For CsCl (rock salt), the pressure is varied until the volume per atom reaches 36.398 Å³ within 0.500 Å³. Each run is a PBE calculation in GPAW 26.7.0. No values are stored for settings other than 0, 2, 4 and 6 GPa.

First, at 0 GPa: 44.000 Å³. It is known that pressure lowers the volume per atom. With the current value too high, the next setting is 2 GPa, and it gives 39.157 Å³. A linear estimate from the previous two runs gives about 3.1 GPa. Next comes 4 GPa, the nearest available setting, with 36.309 Å³. Since this lies within the tolerance of the target, no further runs are needed.